**Finding the biaxial strain in the (0001) plane that gives Ta2Mo2SeS7 (P3m1) the volume per atom we want**

Here we're looking for the biaxial strain in the (0001) plane that gives Ta2Mo2SeS7 (P3m1) a volume per atom of 18.216 Å³, within 0.050 Å³. The calculations are done with PBE+D3(BJ) in VASP 6.6.1. Keep in mind that the choices are -0.75, 0, +0.75 and +1.5 %. We can't do a run at any other setting.

At 0 %, the result is 18.361 Å³.
We know that stretching a crystal usually gives it more volume. With the current value too high, the sensible next step is -0.75 %, and that gives 18.122 Å³.
We end up between -0.75 % and 0 %, two adjacent settings whose results straddle 18.216 Å³. Neither is close enough. If we pick the nearer, that's -0.75 % at 18.122 Å³, and a straight line between the two results crosses the target at around -0.46 %.